**The electron affinity as a criterion for choosing among films with (11-20) faces that contain tellurium**

Which of 10 films with (11-20) faces that contain tellurium has an electron affinity of 3.85 eV, within 0.03 eV? The electron affinity is calculated for one candidate at a time with SCAN in VASP. The calculations start from structures relaxed with another method, PBEsol. Earlier calculations give the band gap of every candidate. These values are collected in the following table.

```json
[
  {"candidate": "Zn2Cd2TeS3(11-20)", "crystal structure": "–", "film": "8 Å, Te at the surface", "band gap (eV)": 2.601},
  {"candidate": "MgZn2Te3(11-20)", "crystal structure": "P3m1", "film": "8.7 Å", "band gap (eV)": 2.421},
  {"candidate": "SnPbTeS(11-20)", "crystal structure": "R3m", "film": "8.6 Å", "band gap (eV)": 1.002},
  {"candidate": "Sn2TeS(11-20)", "crystal structure": "R-3m", "film": "8.5 Å", "band gap (eV)": 0.786},
  {"candidate": "SnPbTeSe(11-20)", "crystal structure": "R3m", "film": "4.4 Å", "band gap (eV)": 1.224},
  {"candidate": "CdTe(11-20)", "crystal structure": "wurtzite", "film": "13.8 Å", "band gap (eV)": 1.688},
  {"candidate": "GeTe(11-20)", "crystal structure": "R3m", "film": "6.2 Å", "band gap (eV)": 0.461},
  {"candidate": "Zn2TeSe(11-20)", "crystal structure": "P3m1", "film": "10.3 Å", "band gap (eV)": 2.055},
  {"candidate": "NaSbTeSe(11-20)", "crystal structure": "R3m", "film": "6.3 Å", "band gap (eV)": 0.712},
  {"candidate": "GeSn2Te2Se(11-20)", "crystal structure": "P3m1", "film": "6.4 Å", "band gap (eV)": 0.407}
]
```

Among films with (11-20) faces that contain tellurium, a larger band gap has in earlier results mostly gone together with a smaller electron affinity. The search draws on this tendency.

The first candidate is Zn2TeSe(11-20). Its electron affinity comes out as 3.50 eV. The value lies below the target. A smaller band gap is called for, and SnPbTeSe(11-20), at 1.224 eV, gives 3.53 eV. Since the value is too low, the next candidate should have a smaller band gap. For GeTe(11-20) (0.461 eV), the result is 4.45 eV. Through the two latest results we draw a straight line, which meets the target near a band gap of 0.959 eV. We take SnPbTeS(11-20), with 1.002 eV, and obtain 3.65 eV. A linear estimate gives a band gap of about 0.867 eV for the target. Of the candidates left, Sn2TeS(11-20) lies closest, at 0.786 eV. It gives 3.83 eV. The tolerance is satisfied. The search ends with this crystal.